### WO3 (P4/ncc): the pressure that gives a chosen band gap

Calculations with LDA in GPAW are used to find the pressure that brings the band gap of WO3 (P4/ncc) to 0.89 eV, within 0.02 eV. The structures entering these calculations are those obtained earlier by relaxation with PBEsol. Calculations can be done at 0, 2, 4 and 8 GPa and at no other setting.

Starting at 4 GPa, the result is 1.10 eV. With the value too high and the direction unknown after one run, the next run is at 8 GPa. It yields 1.22 eV.

The direction of the last step was wrong. A run on the other side, at 2 GPa, gives 1.01 eV. By a linear estimate from the last two runs, the target lies at about -1.4 GPa. The next run is at 0 GPa, the nearest available setting, and gives 0.90 eV. This is within the tolerance, and the search ends.